Sought: the biaxial strain in the (0001) plane that gives AlInAsP (P3m1) an elastic constant C12 of 53.48 GPa ± 0.50 GPa. Method: PBEsol. Program: Quantum ESPRESSO. Calculations are available only at -0.75, 0, +0.75 and +1.5 %.

The first run, at 0 %, gives 49.87 GPa. The result lies below the target. To find out which way the value moves, a run at -0.75 % is made, giving 53.48 GPa. This is within the tolerance of the target, and the search ends.